The question here is at which biaxial strain in the (010) plane the mean nearest-neighbour distance of Ni2PdPtSi4 (Pm) reaches 2.330 Å, within 0.001 Å. I answered it with PBEsol calculations in VASP. The calculations can only be done at 0, +0.8, +1.6 and +2.4 %.

I started at 0 %. This gives 2.320 Å. So far the result is too low. Since stretching a crystal usually moves its atoms apart, the next setting should be +0.8 %. The run with +0.8 % gives 2.325 Å. Following a straight line through the last two points, the target lies near +1.60 %. The next run is therefore at +1.6 %. It gives 2.330 Å. This value is close enough to 2.330 Å. No further runs are needed.